# Adjusting the pressure to obtain a chosen density for SnS2 (CdI2 type)

This part of the report searches for the pressure that gives SnS2 (CdI2 type) a density of 4.42 g/cm³, within 0.01 g/cm³, based on calculations with PET-MAD-S 1.6+D3(BJ) in UPET 0.3.1. Only the settings 0, 0.5, 1 and 1.5 GPa were available for the runs.

Starting at 1.5 GPa, the calculation returns 4.61 g/cm³.
It is known that pressure raises the density. As the current value was too high, this pointed towards 0.5 GPa, and that run returned 4.49 g/cm³.
From a linear estimate based on the last two runs, the target should be reached at about -0.08 GPa. Running at the nearest available setting, 0 GPa, gives 4.42 g/cm³.
Since this result lies within the tolerance, the search was complete after three runs.